Goal: find one of 13 point defects in crystals that contain molybdenum with a change in volume per atom of 1.625 %, within 0.080 %. Candidates are calculated one by one with SevenNet-0+D3(BJ) in SevenNet.

The table lists the distance to the site's neighbours of each candidate from earlier calculations.

```
candidate   crystal structure                                                               defect  mean distance to neighbours (Å)
W3MoSe3S5                P3m1                                           Cl-doped, cell of 36 atoms                             2.52
WMoSe4                  P-6m2  P-doped, −1.6% biaxial strain in the (0001) plane, cell of 24 atoms                             2.43
WMoTe2SeS                  Cm                                           Ta-doped, cell of 24 atoms                             2.66
WMoSi4                     P2                                           Nb-doped, cell of 36 atoms                             2.63
WMoS4                   P-6m2                                           Fe-doped, cell of 24 atoms                             2.33
MoS2                 P6_3/mmc  W-doped, +2.4% biaxial strain in the (0001) plane, cell of 24 atoms                             2.42
W3MoS8                   Pmm2                                           Br-doped, cell of 24 atoms                             2.62
Mo4Se3S5                 P3m1                                            W-doped, cell of 36 atoms                             2.47
MoSe2                P6_3/mmc                                           Sb-doped, cell of 24 atoms                             2.70
WMoSeS3                  P3m1                                            I-doped, cell of 24 atoms                             2.76
Mo2Se3S                  P3m1                                           As-doped, cell of 24 atoms                             2.53
Mo4TeSe4S3                 Pm                                           As-doped, cell of 24 atoms                             2.54
MoSnS4                  P-6m2                                            P-doped, cell of 24 atoms                             2.45
```

The choice follows a trend seen in earlier results for point defects in crystals that contain molybdenum. When the distance to the site's neighbours is larger, the change in volume per atom is mostly larger too.

First we calculate Ta-doped WMoTe2SeS. The change in volume per atom is 0.303 %.

Below the target, so we move to a larger distance to the site's neighbours. I-doped WMoSeS3 has 2.76 Å and gives 1.995 %.

A straight line through the last two results points to a distance to the site's neighbours of about 2.74 Å. So Sb-doped MoSe2, with 2.70 Å, is next. This gives 1.610 %.

This crystal meets the target of 1.625 %. The search ends here.